Which of the crystals that contain silicon has the wanted Debye temperature: work so far

Using PET-OMat-S+D3(BJ) in UPET, we calculate the Debye temperature of 12 crystals that contain silicon one at a time until we find one at 511.6 K, within 10.0 K. Earlier calculations already give the mean nearest-neighbour distance for every candidate. These values are collected here.

```
candidate      structure  mean nearest-neighbour distance (Å)
CuSi2P3             Imm2                                 2.22
Mg3Si2SnN6          P31m                                 1.84
AuSi2P3             Imm2                                 2.26
Si3Ge2SnN8            Pm                                 1.78
Zr3Si3N8            Imm2                                 1.81
AgSi2P3             Imm2                                 2.26
Hf3Si3N8            R-3m                                 1.97
HfPtSi      half-Heusler                                 2.62
ZrHf3Si4S4          I4mm                                 2.58
SiGe5N8              I-4                                 1.81
Si3Sn3N8              C2                                 1.80
ZnSiN2              R-3m                                 1.99
```

For crystals that contain silicon, previous results suggest that the mean nearest-neighbour distance and the Debye temperature tend to move in opposite directions: a larger mean nearest-neighbour distance mostly means a lower Debye temperature. The search makes use of this.

For the first candidate, Mg3Si2SnN6, the result is 636.6 K. The target lies lower, so we went to a crystal with a larger mean nearest-neighbour distance: CuSi2P3, at 2.22 Å, which gives 503.8 K. This crystal is the one we were looking for, so the search stops here.